## Which of the crystals that contain gallium has the wanted band gap

Which of these 8 crystals that contain gallium reaches a band gap of 2.7 eV, to within 0.1 eV? Candidates were calculated one by one, PBE in Quantum ESPRESSO 7.5. Known mean nearest-neighbour distances from earlier calculations, per candidate:

```
candidate    structure  mean nearest-neighbour distance (Å)
GaIn2Sb2As        P3m1                                 2.70
AlGa4P4N            Cm                                 2.22
GaIn3N4          P-43m                                 2.07
La3Mg3Ga2Tl        P-6                                 3.06
Ga3Ge         P6_3/mmc                                 2.98
GaAlN2           P-4m2                                 1.92
Y2Sc2GaN5       I4/mmm                                 2.17
YSc4GaN6          P2/c                                 2.22
```

Earlier results for crystals that contain gallium show that those with a larger mean nearest-neighbour distance mostly have a smaller band gap. That guides the choice here.

1. The calculated band gap of Ga3Ge, the first candidate, is 0.0 eV.
2. The result is too low. GaAlN2, whose mean nearest-neighbour distance is 1.92 Å and so smaller, gives 2.7 eV.

That is close enough to 2.7 eV to be within the tolerance, so this crystal is the one sought.